Using HSEsol in VASP, we calculate the band gap of one candidate after another from 15 crystals that contain aluminium until one comes within 0.20 eV of 4.19 eV. All structures had first been relaxed with PBE, and the calculations were then done on them.

For each candidate we already know the mean atomic mass, as listed below.

| candidate | structure | mean atomic mass (u) |
|---|---|---|
| Al2GaB3P3N3 | P31m | 24 |
| ScAl2GaN4 | Cm | 28 |
| Al4AsP3 | I2_12_12_1 | 34 |
| GaAlSb2 | P-4m2 | 85 |
| AlIn4AuAs5P | Cm | 91 |
| AlGa2InAs4 | Cm | 73 |
| AlGa3InAs5 | Imm2 | 73 |
| Al3Sb2As | Imm2 | 67 |
| ScAl2N3 | Cm | 23 |
| AlIn3P4 | P-43m | 62 |
| LaAlO3 | P3m1 | 43 |
| AlInAsP | Pmm2 | 62 |
| AlSb | Immm | 74 |
| SrAl2SnO6 | R32 | 36 |
| AlInSbAs | Pmm2 | 85 |

The choice is guided by earlier results for crystals that contain aluminium, in which those with a higher mean atomic mass mostly have a smaller band gap.

First, GaAlSb2 is calculated, giving 0.95 eV.

Since the value falls short of the target, the next candidate should have a lower mean atomic mass. This is ScAl2GaN4, at 28 u, which yields 4.13 eV.

Since this agrees with 4.19 eV, the crystal sought has been found, after two runs.